# Search for the share of Bi replaced by Sb that gives YBi (rock salt) a target Young's modulus

The question is at which share of Bi replaced by Sb the Young's modulus of YBi (rock salt) reaches 84.5 GPa, within 0.7 GPa. Calculations with PBE in the unnamed code answer it. Runs are possible only at the following settings: 0, 25, 50, 75 and 100 %.

The search starts at 100 %. The result is 90.3 GPa. Run 1 used the outermost setting. The value was above the target. Settings past this end do not exist. The search therefore continues inward with 75 %. This run gives 87.5 GPa. The last two results define a straight line. It meets the target near 48 %. The next run is at 50 %, the nearest available setting, and gives 84.7 GPa. This matches the target of 84.5 GPa closely enough. The search ends.